We look for the biaxial strain in its plane that brings the electron affinity of GaSe (single layer) to 4.013 eV within 0.030 eV, using PBE in GPAW. Only -1.2, 0, +1.2 and +2.4 % are available as settings for the runs.

We start at +2.4 % and obtain 4.424 eV.

We start at the end of the available settings, and the value comes out too high. The remaining settings all lie on one side, so we take 0 % next and find 4.007 eV.

With this run the target 4.013 eV is met within the tolerance. The search is complete after two runs.